This workflow searches for the biaxial strain in its plane that brings the band gap of Sb6Te8S (single layer) to 0.387 eV (tolerance 0.008 eV). Each run is a PBEsol calculation in Quantum ESPRESSO. Runs are possible at 0, +0.8, +1.6 and +2.4 % and at no other setting.

Starting at 0 % gives a value of 0.542 eV.
The first run used a setting at the end of the available range, and its result was too high. Only settings on one side therefore remain, and the next to try is +0.8 %, which gives 0.486 eV.
The last two runs, joined by a straight line, point to about +2.21 %. Running at the nearest available setting, +2.4 %, gives 0.382 eV.
The result is close enough to 0.387 eV, and the search stops here after three runs.